# Search over share of S replaced by Se for a target lattice parameter b of ZrHf3S8 (single layer)

For ZrHf3S8 (single layer), the share of S replaced by Se is sought at which the lattice parameter b equals 12.549 Å to within 0.020 Å. The runs were made in CP2K 2026.2 with rev-vdW-DF2. The choice of setting is confined to 0, 12.5, 62.5, 75 and 100 %, as runs cannot be performed anywhere else.

A first run was made at 12.5 %, giving 12.608 Å. The result is too high. Since one run does not show which way to go, a second run was made at 75 %, giving 12.879 Å. The next run was made on the other side, at 0 %, because the last step had gone the wrong way. It gave 12.556 Å. As the target is reached within the tolerance, the search is stopped. Three runs were made in all.